## Selecting from crystals that contain sulfur by formation energy

We have 11 crystals that contain sulfur and want one with a formation energy of −1.22 eV/atom, within 0.02 eV/atom. The formation energy is calculated for one candidate at a time, with revPBE using VASP.

For each candidate we already know the mean atomic mass, as the following table shows.

```
candidate	structure	mean atomic mass (u)
Mg4TeS3	Cm	40.12
Zn5CdS6	P3m1	52.64
TiAgS2	R3m	54.96
SnPb2SeS2	P3m1	112.70
Zn2PbSe2S	P-3m1	87.99
Zn5PbS6	P3m1	60.54
ZrAgS2	R3m	65.80
MgPb2SeS2	P3m1	96.97
Cd2PbSe2S	P-3m1	103.67
CdPb3S4	Pmmm	107.78
GePb2SeS2	P3m1	105.02
```

In earlier results for crystals that contain sulfur, the mean atomic mass and the formation energy have mostly risen together, so that a higher mean atomic mass usually means a higher formation energy. We follow this pattern when choosing the next candidate.

First we calculate MgPb2SeS2 and obtain −0.73 eV/atom.

This is too high, so a crystal with a lower mean atomic mass comes next: Mg4TeS3, with 40.12 u. It gives −1.21 eV/atom.

This crystal therefore meets the target, and the search stops after two runs.